## Locating the biaxial strain in the (001) plane at which Ti3WSe5S3 (Pm) reached the desired density

For Ti3WSe5S3 (Pm), the aim was to find the biaxial strain in the (001) plane at which the density came to 5.752 g/cm³, to within 0.009 g/cm³. This was done by calculations with PBE+D3(BJ), using GPAW. No settings other than 0, +0.75, +1.5 and +2.25 % could be used for the runs.

A first run was made at +1.5 %. It gave 5.638 g/cm³.

The value obtained so far was too low. Since stretching a crystal usually lowers its density, the next run used +0.75 %, which gave 5.697 g/cm³.

A straight line through the last two runs reached the target at about +0.05 %. The nearest available setting was 0 %, which gave 5.758 g/cm³.

It fell within the tolerance, so the search stopped at this point.